# Electron affinity of PbSe (single layer) as a function of share of Se replaced by S

At what share of Se replaced by S does the electron affinity of PbSe (single layer) come to 2.86 eV, to within 0.02 eV? I looked for it with r2SCAN, run in GPAW 26.7.0. The settings available to me are 0, 25, 50, 75 and 100 %, and nothing in between.

Starting at 75 %, I got 2.63 eV.

This is too low. I needed a second point to see the direction. At 25 % I get 2.86 eV. This is close enough to 2.86 eV. The search ends after two runs.